The aim is a mean nearest-neighbour distance of 2.3817 Å for AlGa4As3P2 (R3m), within 0.0010 Å. The biaxial strain in the (0001) plane required is searched for with PET-OMat-S+D3(BJ) in UPET. No settings other than -2.25, -1.5, -0.75 and 0 % were considered in the runs.

The first calculation, at 0 %, results in 2.3965 Å. It is known that stretching a crystal usually moves its atoms apart. As the current value is too high, -0.75 % is run next and gives 2.3894 Å.

The target is estimated at about -1.56 % by a straight line through the last two points. A run at -1.5 %, the nearest available setting, gives 2.3821 Å. The target is thus met within the tolerance after three runs.